Selecting a crystal by minimum direct gap from among crystals that contain tin

This workflow searches 10 crystals that contain tin for a minimum direct gap of 3.06 eV, accepting results within 0.10 eV. Each candidate is calculated in turn with r2SCAN in VASP 6.6.1.

The mean nearest-neighbour distance of each candidate is known from earlier calculations and is listed below.

```
candidate      structure  mean nearest-neighbour distance (Å)
KSnAs             P6_3mc                               2.9208
Si3Ge4Sn            Pmm2                               2.4259
Mg2SiSnAs4           I-4                               2.4572
Ti2SiSnO8           Pmmm                               1.9022
HfSiGe2Sn4O16       Fmmm                               1.9284
HfSnO4            I4_1md                               2.0664
Cs4SnPb3Br12       Im-3m                               3.1888
ZrSiSn2O6           Amm2                               1.8701
Si2GeSn            P-4m2                               2.4738
SnTe2O6             Pa-3                               1.8931
```

The choice of candidate is guided by earlier results for crystals that contain tin: in these, the mean nearest-neighbour distance and minimum direct gap mostly move in opposite directions, so a larger mean nearest-neighbour distance points to a smaller minimum direct gap.

For the first candidate, Si2GeSn, the result is 0.48 eV. The last result is short of the target, so the search moves to SnTe2O6, which has a smaller mean nearest-neighbour distance (1.8931 Å). It returns 4.37 eV. A linear estimate from the last two results suggests a mean nearest-neighbour distance of roughly 2.0887 Å. The nearest remaining candidate is HfSnO4, at 2.0664 Å, which yields 3.03 eV. That matches the target within the tolerance, and the search stops.